## Adjusting the volume per atom of PdPtSi2 (Pmn2_1) by varying the pressure

A search was made for the pressure at which the volume per atom of PdPtSi2 (Pmn2_1) equals 14.97 Å³ to within 0.04 Å³, using MACE-MPA-0 as implemented in MACE. Calculations are available only at 0, 3, 6 and 12 GPa, so the search is confined to these settings.

The first calculation, at 12 GPa, gives 14.10 Å³. It is known that pressure lowers the volume per atom. As the result so far was too low, the search continued with 3 GPa, yielding 14.70 Å³. According to a linear estimate from the last two runs, the target lies near −1.1 GPa. At 0 GPa, the nearest setting available, the calculation yields 14.95 Å³. This lies within the tolerance, and the search ended there.